Finding the biaxial strain in its plane that gives GeSe (single layer) a desired maximum zone-centre phonon frequency without LO shift

To find out which biaxial strain in its plane gives GeSe (single layer) a maximum zone-centre phonon frequency without LO shift of 225.2 cm⁻¹, within 0.8 cm⁻¹, we carry out a series of PBE calculations in VASP 6.6.1. Calculations are available only at the following settings: -3, -1.5, 0, +1.5 and +3 %.

We begin at 0 % and obtain 229.8 cm⁻¹. The value is too high, and the direction to move is not yet known, so a second run follows at +1.5 %. It yields 233.9 cm⁻¹.

Following a straight line through the previous two results leads to about -1.7 %, so the next run is at -1.5 %. It gives 225.5 cm⁻¹. This is close enough to 225.2 cm⁻¹ to end the search, which took three runs in total.

The table below lists every run described above, in the order in which it was carried out.

| strain (%) | max. phonon at Γ, no LO shift (cm⁻¹) |
|---|---|
| 0 | 229.8 |
| 1.5 | 233.9 |
| -1.5 | 225.5 |